Screening crystals that contain iron for a target volume per atom

Among 14 crystals that contain iron, we want one with a volume per atom of 7.24 Å³, accepting a deviation of up to 0.60 Å³. The candidates are run one by one with PBE in VASP 6.6.1.

Below is the mean atomic mass of each candidate, which is available before any of the new calculations.

```
candidate	structure	mean atomic mass (u)
Mg2FeH6	Fm-3m	12
Lu2Fe8Si	Amm2	75
Pr3FeSiGe	Pnma	97
V2FePd	P4/mmm	66
FeCu3	P4/mmm	62
Tm3Fe4Ge4	Immm	93
LaGaFe2Sn2	P2_1/m	93
La9Y2In9Fe4	Cmmm	112
SrFe2Bi2	Pm	123
Fe2Ni3Pt3	Cmmm	109
Cr3FeSi4	R3	41
FeCoNi2	P4/mmm	58
ErLu2Fe	Pnma	143
Ti2FeRuO6	R3	35
```

We let earlier results guide the search. For crystals that contain iron, those with a higher mean atomic mass have mostly shown a larger volume per atom.

For the first candidate, Cr3FeSi4, the result is 11.90 Å³.

The target lies lower, so we went to a crystal with a lower mean atomic mass: Mg2FeH6, at 12 u, which gives 7.26 Å³.

This is within the tolerance, so this crystal is the one sought.